### Share of Se replaced by S needed for the target formation energy of MoSnSe4 (P2_1/m)

Goal: the share of Se replaced by S at which the formation energy of MoSnSe4 (P2_1/m) reaches -0.5222 eV/atom, within 0.0100 eV/atom. Calculations with PBE+D3(BJ) in VASP answer this. At present, runs can be done only at 0, 12.5, 50, 75 and 100 %.

We start at 12.5 % and obtain -0.3547 eV/atom.

The value is too high, but a single run cannot tell which way to move. At 75 % we get -0.5210 eV/atom. The target, -0.5222 eV/atom, is met within tolerance. Search complete.